### Searching crystals that contain phosphorus for a target minimum direct gap

Among 10 crystals that contain phosphorus, the aim is to find one with a minimum direct gap of 0.47 eV, within 0.06 eV, by calculating the minimum direct gap with optB88-vdW in SIESTA 5.4.2 for one candidate after another. For each candidate, earlier calculations give the formation energy shown in the table.

```
candidate,formation energy (eV/atom)
Al2GaAsP2 (P3m1),-0.60
B6AsP5 (Cm),-0.39
Ga6AsP5 (Cm),-0.40
Ga3InAsP3 (Cm),-0.34
AlIn4P5 (R3m),-0.31
KInP2S7 (C2),-0.75
GaInP2 (P3m1),-0.27
Al6AsP5 (Cm),-0.73
La2BeP2Te (P-6m2),-1.01
Ga4AsP3 (Amm2),-0.39
```

Among crystals that contain phosphorus, a higher formation energy has mostly gone with a smaller minimum direct gap in earlier results, and this guides the search.

The search starts with Al6AsP5, which gives 1.97 eV. Since the result is too high, the next candidate has a higher formation energy. This is GaInP2, at −0.27 eV/atom, and it gives 0.35 eV. By a linear estimate from the last two results, the target corresponds to a formation energy of about −0.30 eV/atom. The closest remaining candidate, AlIn4P5 at −0.31 eV/atom, gives 0.70 eV. The search ends here without a suitable crystal. Its guiding rule, applied to the results obtained so far, points to a formation energy between −0.31 eV/atom and −0.27 eV/atom, yet no remaining candidate lies in this interval. Closest was GaInP2, with 0.35 eV.